Among 16 crystals that contain bismuth, the aim is to find a crystal with a maximum zone-centre phonon frequency without LO shift of 710.74 cm⁻¹, within 30.00 cm⁻¹. Each candidate is calculated in turn, using SevenNet-0 in SevenNet 0.13.0.

Each candidate's volume per atom has been calculated before, and the table below summarizes these results.

| candidate | volume per atom (Å³) |
|---|---|
| SrCaFe2Bi4 (P4mm) | 26.97 |
| Bi2SeO6 (Ccce) | 14.41 |
| GaBiN2 (P3m1) | 15.80 |
| Sr2NbBiO6 (Amm2) | 24.34 |
| InBi (zinc blende) | 40.17 |
| YbMg2Bi2 (P-3m1) | 30.77 |
| K3Nb2BiO9 (P4mm) | 14.04 |
| Al3BiO6 (R3) | 10.17 |
| Ag3Bi2SbS6 (P-3m1) | 22.31 |
| Mg10GaBi (C2) | 22.99 |
| AlRuBi2O6 (P4/mmm) | 11.94 |
| Al2GaBBi4 (P3m1) | 29.94 |
| Ca2TiBiO6 (Fm-3m) | 13.97 |
| KBiO3 (R-3c) | 15.50 |
| ScPb2BiO6 (Fm-3m) | 14.64 |
| Hg2BiI (P3m1) | 35.66 |

In earlier results for crystals that contain bismuth, crystals whose volume per atom is larger mostly have a maximum zone-centre phonon frequency without LO shift that is lower, which serves as a guide for the selection.

The first candidate is SrCaFe2Bi4, whose maximum zone-centre phonon frequency without LO shift comes out as 172.70 cm⁻¹. Since the result lies below the target, a crystal with a smaller volume per atom is taken next: Al3BiO6, at 10.17 Å³, which gives 730.12 cm⁻¹. The result matches the target of 710.74 cm⁻¹ within the tolerance, so the search stops with this crystal.